There are 13 crystals that contain indium to choose from. The aim is a band gap of 2.245 eV, within 0.050 eV. Candidates are calculated one after the other with LDA in CP2K. The volume per atom of each candidate is known from earlier calculations. The values are listed below.

```
candidate,structure,volume per atom (Å³)
K2InAgBr6,Fm-3m,30.602
InB2N3,P6_3/mcm,11.894
Al2In2As3P,R3m,24.236
ScInCu2O4,C2/m,12.873
Ga2InAs2P,I-4m2,23.024
AlGaInN3,P3m1,12.176
In2Cu,I4/mcm,18.671
AlGa3In2N6,Cm,12.310
InAgSe2,I-42d,26.678
InGe,I-4m2,21.617
AlGa2InAsP3,Cm,21.567
InCuAgSn,P3m1,20.261
GaInGe2Se5,P3m1,21.980
```

Among crystals that contain indium, a larger volume per atom mostly goes with a smaller band gap. We use this to guide the search. A first calculation, for GaInGe2Se5, gives a band gap of 0.000 eV. Too low. We move to a smaller volume per atom and select InB2N3, with 11.894 Å³. There the value is 2.255 eV. The result matches the target of 2.245 eV. This crystal is the one sought.